## Screening crystals of three elements for a target elastic constant C44

Target: an elastic constant C44 of 19.78 GPa, within 2.00 GPa. Candidates: 12 crystals of three elements. Method: PET-OMat-S in UPET, one candidate at a time.

For each candidate, the mean nearest-neighbour distance is known from earlier calculations. The table shows these values.

| candidate | structure | mean nearest-neighbour distance (Å) |
|---|---|---|
| LiInS2 | I-42d | 2.4650 |
| Li4GaH4 | I4/m | 1.9690 |
| In4CoPd | P4/mmm | 2.7134 |
| AlAgTe2 | P-4m2 | 2.7094 |
| Co3Pt2Si10 | I4/mmm | 2.3456 |
| BaMnPb2 | I4/mmm | 3.1463 |
| NaCuS | P4/nmm | 2.5877 |
| HgCdTe2 | R3m | 2.8760 |
| CoPt2Si6 | P-3m1 | 2.3863 |
| Mg6TeS5 | P3m1 | 2.4898 |
| CsKAu2 | P4/mmm | 3.5452 |
| FeCoPt2 | R-3m | 2.6685 |

For crystals of three elements, earlier results link the two properties. Those with a larger mean nearest-neighbour distance mostly have a lower elastic constant C44. The next candidate is chosen on this basis.

1. First candidate: CoPt2Si6. Result: 22.65 GPa.
2. The result is above the target. Next is LiInS2, whose mean nearest-neighbour distance is larger, at 2.4650 Å. It gives 26.01 GPa.
3. Against the rule of thumb, LiInS2 moved away from the target. Other factors than mean nearest-neighbour distance matter too. We go on. Since the value exceeds the target, the next candidate should have a larger mean nearest-neighbour distance. The calculation for NaCuS, whose mean nearest-neighbour distance is 2.5877 Å, gives 26.67 GPa.
4. The result for NaCuS moved away from the target, against the rule of thumb. So mean nearest-neighbour distance is not all that counts. The search goes on. Because the last result is too high, the next choice is AlAgTe2, a crystal with a larger mean nearest-neighbour distance (2.7094 Å). It gives 21.08 GPa.

This is the one that was looked for. The search stops after four runs.